Screening crystals of space group F-43m that contain nickel for a target volume per atom

This study searches among 13 crystals of space group F-43m that contain nickel for one with a volume per atom of 11.572 Å³, to within 0.200 Å³, calculating candidates one by one with LDA in VASP 6.6.1.

The mean atomic mass is already known for each candidate and is listed in the following table.

| candidate | mean atomic mass (u) |
|---|---|
| Ni2AuBi | 131 |
| ZrNi5 | 64 |
| NiCu2Sn | 76 |
| Co4NiCuS8 | 44 |
| LiCoNiGe | 49 |
| TiNiWMo | 97 |
| ZrZnNi4 | 65 |
| AlNi2Au | 85 |
| CaCdNi4O8 | 37 |
| HfNi5 | 79 |
| TaAlNiAg | 94 |
| TiNi5 | 57 |
| InNi2Au | 107 |

In earlier results for crystals of space group F-43m that contain nickel, candidates with a higher mean atomic mass have mostly had a larger volume per atom. This is used here to narrow the choice.

1. The search starts with AlNi2Au. Its calculated volume per atom is 12.494 Å³.
2. The result lies above the target, so the next choice is ZrNi5, with a lower mean atomic mass of 64 u. This gives 11.680 Å³.

This crystal meets the requirement, and the search is complete after two runs.